Screening crystals that contain silicon by band gap

Which of 14 crystals that contain silicon reaches a band gap of 6.7 eV, within 0.2 eV? We answer by computing candidates in turn with HSE06@PBE in GPAW. The geometries come from an earlier relaxation with PBEsol. The mean atomic mass is already known for every candidate, as listed below.

```
candidate              mean atomic mass (u)
Al2SiO5 (Pnnm)                        20.26
MgAg2SiTe4 (I-42m)                    97.32
ZnHgSiSe2S2 (P-4)                     73.73
SnSiO4 (C222_1)                       35.13
HfSi4C5 (I-4)                         35.09
SiGe2 (I4_1/amd)                      57.78
ZrPtSi (half-Heusler)                104.80
MgAg2SiTe4 (I-4)                      97.32
SiC3 (P-4m2)                          16.03
Hf4SiGeSn2O16 (P-4m2)                 54.50
HfSiSnO6 (P2)                         46.81
Hf3Si3N8 (R3)                         52.27
Si2GeSn3N8 (Imm2)                     42.64
SiSn6O8 (P6_3mc)                      57.89
```

Earlier results for crystals that contain silicon show that a higher mean atomic mass mostly goes with a smaller band gap. This trend guides the choice of candidates. We start with Hf3Si3N8, which gives 4.1 eV. The result is too low. We therefore pick a crystal with a lower mean atomic mass: Al2SiO5, at 20.26 u. It gives 6.8 eV. This crystal is therefore the one sought, and the search ends.